Crystals of space group R-3m: locating a target volume per atom

The target is a volume per atom of 9.739 Å³, within 0.800 Å³, among 16 crystals of space group R-3m. Each candidate is calculated in turn with MACE-MPA-0, using MACE 0.3.16.

Known values of mean atomic mass for all candidates are listed below.

```
candidate   mean atomic mass (u)
Mg3Cd2O5                      38
Mg2PBr                        40
NaBiTe2                      122
Ru2N                          72
Li4AlAgPt2                    69
KLaS2                         61
V5CN4                         32
Sc2AlGa2N5                    33
Cu3AuO2                       70
Cu3Pd3Sn2                     93
TiNbCo4                       63
RbBiS2                        90
NiO                           37
Na2Li4InSb                    39
ZrHf2Nb2N5                    70
YSc2AlN4                      33
```

Earlier results for crystals of space group R-3m show that those with a higher mean atomic mass mostly have a larger volume per atom. This guides the choice among the candidates.

For NaBiTe2, the first candidate, the calculation gives 33.586 Å³. Since the result exceeds the target, Mg2PBr follows, its mean atomic mass being lower at 40 u. The result is 22.006 Å³. With the result too high, Sc2AlGa2N5 is chosen for its lower mean atomic mass of 33 u. It returns 10.167 Å³. The search ends here, since this crystal meets the target of 9.739 Å³.